The aim here is to find, among 8 crystals of three elements, one with a Young's modulus of 126.3 GPa to within 7.0 GPa. Each candidate gets its own BEEF-vdW calculation in VASP, one after the other.

The table below collects the mean nearest-neighbour distance of each candidate, taken from earlier calculations.

```
candidate	structure	mean nearest-neighbour distance (Å)
CuPd2Ge	Heusler	2.67
AlAgTe2	I-42d	2.71
Y3AlO	Pm-3m	2.56
Y3InO	Pm-3m	2.60
Ti4C3N	Pm-3m	2.16
Y3GaO	Pm-3m	2.55
ZnFeCo2	Heusler	2.48
GaFeCo2	Heusler	2.48
```

Earlier results for crystals of three elements show that those with a larger mean nearest-neighbour distance mostly have a lower Young's modulus. We use this to guide the choice. First up is AlAgTe2, with a Young's modulus of 40.3 GPa. Too low. Going to a smaller mean nearest-neighbour distance, we tried Y3InO (2.60 Å) and got 116.4 GPa. From the last two points, a straight line suggests a mean nearest-neighbour distance of about 2.59 Å. We picked Y3AlO, the closest remaining candidate at 2.56 Å, and got 126.6 GPa. With that, we have found the crystal we wanted, and no further candidates need checking.